Using SevenNet and SevenNet-l3i5, we search for the biaxial strain in the (001) plane at which CoNiSi4 (C2/m) reaches a strain normal to the plane of 1.05 % within 0.20 %. Calculations are available only at the following settings: -1.5, -0.75, +0.75 and +1.5 %.

At -1.5 %, the first result is 2.33 %. The value so far is too high. Because a crystal that is stretched in a plane usually gets thinner across it, the next setting should lie on the side this indicates, so we try -0.75 %. It gives 1.14 %. Since this result is within the tolerance of the target, no further run is needed.